## Selecting one of the crystals of 5 elements by its effective electron mass

In this exercise, the effective electron mass of 14 crystals of 5 elements is calculated candidate by candidate with PBEsol in VASP 6.6.1, until one is found at 0.64 mₑ within 0.04 mₑ.

Earlier calculations provide the band gap for every candidate. These values are collected below.

| candidate | structure | band gap (eV) |
|---|---|---|
| Sc4Al2GaInN8 | P2/m | 0.776 |
| Y2Sc4AlGaN8 | Cmmm | 0.351 |
| Cs2CdSeSO6 | R3m | 3.288 |
| MgAlGa3CdSe8 | R3m | 0.558 |
| SrCa2Zr2Nb2O12 | R-3m | 2.244 |
| CsKInAgCl6 | F-43m | 0.769 |
| Al4In4SbAs3P4 | Cm | 0.530 |
| Mg4Ga2Ag2Se3S5 | P1 | 1.802 |
| CsRbAl2As2O7 | Imm2 | 3.640 |
| HfSi2Ge2Sn3O16 | Pmm2 | 1.710 |
| ZrTiSnPb3O9 | Cm | 2.514 |
| Na2MgSnSe3S | Cm | 0.945 |
| BaSrCa2Sb2O | Imm2 | 0.604 |
| LuScTaNbO8 | P2 | 3.697 |

Since earlier results for crystals of 5 elements show that a larger band gap mostly accompanies a larger effective electron mass, we let the band gap guide the choice.

The first candidate is CsKInAgCl6. Its effective electron mass comes out as 0.26 mₑ. As the result is too low, we proceed to HfSi2Ge2Sn3O16, whose band gap of 1.710 eV is larger. The calculation gives 0.27 mₑ. Since the value is too low, the next candidate should have a larger band gap. We choose ZrTiSnPb3O9 (2.514 eV), which gives 0.36 mₑ. Too low a value calls for a larger band gap. The next candidate is Cs2CdSeSO6, at 3.288 eV, and it yields 0.62 mₑ. The value is within the tolerance of the target, and this crystal is the one sought.